Screening crystals that contain magnesium for one particular formation energy

Here are 9 crystals that contain magnesium. We want one whose formation energy comes to -0.2220 eV/atom, within 0.0300 eV/atom. Candidates are calculated one after another with BLYP+D3(BJ) in SIESTA. Previous work has computed the mean nearest-neighbour distance for each candidate. The table collects these values.

```
candidate   structure  mean nearest-neighbour distance (Å)
MgHg4Te5        I-4m2                                 2.79
Mg2ZnCdSe4       P3m1                                 2.53
Mg3As2          P-3m1                                 2.63
MgHg4Se5        I-4m2                                 2.62
Mg3TeSeS         Imm2                                 2.54
MgHg4S5         I-4m2                                 2.52
Mg2PI            R-3m                                 2.72
Mg2ZnCdTe4       P3m1                                 2.73
Mg2SiGeO6          R3                                 1.87
```

For crystals that contain magnesium, the mean nearest-neighbour distance and the formation energy tend to rise together. Earlier results show that a larger mean nearest-neighbour distance mostly means a higher formation energy. The search follows that hint.

1. The first candidate is MgHg4S5. Its formation energy comes out at -0.8012 eV/atom.
2. That is too low, so the next candidate should have a larger mean nearest-neighbour distance. The choice is Mg2ZnCdTe4, whose mean nearest-neighbour distance is 2.73 Å. It gives -0.5912 eV/atom.
3. This is below the target. A candidate with a larger mean nearest-neighbour distance should help, and MgHg4Te5 has one, at 2.79 Å. Its result is -0.2416 eV/atom.

This crystal matches -0.2220 eV/atom closely enough. The search is over.